The question here is which of 10 crystals of space group R-3m has a maximum zone-centre phonon frequency without LO shift of 220.48 cm⁻¹, to within 20.00 cm⁻¹. I calculated the maximum zone-centre phonon frequency without LO shift of the candidates one after another with LDA, using VASP. From earlier calculations, I compiled the mean nearest-neighbour distance of all candidates, as listed below.

| candidate | mean nearest-neighbour distance (Å) |
|---|---|
| Li2ICl | 2.661 |
| NaSbF4 | 2.249 |
| NaAsF4 | 2.127 |
| AlCuO2 | 1.849 |
| NaBiF4 | 2.308 |
| NaPF4 | 2.050 |
| NaInO2 | 2.240 |
| Ba2PCl | 3.156 |
| C | 1.414 |
| Na2ICl | 2.883 |

Earlier results for crystals of space group R-3m show that those with a larger mean nearest-neighbour distance mostly have a lower maximum zone-centre phonon frequency without LO shift. I used this trend to guide the choice of candidates.

I began with NaAsF4 and found a maximum zone-centre phonon frequency without LO shift of 463.17 cm⁻¹. The value exceeds the target. I therefore chose a candidate with a larger mean nearest-neighbour distance, namely NaBiF4 (2.308 Å), and obtained 442.71 cm⁻¹. The result lies above the target, which calls for a larger mean nearest-neighbour distance. I took Li2ICl, at 2.661 Å, and its calculation gave 356.27 cm⁻¹. With the result too high, I selected Na2ICl, which has a larger mean nearest-neighbour distance of 2.883 Å. It yielded 202.63 cm⁻¹. The crystal thus meets the criterion, and the search was complete after four runs.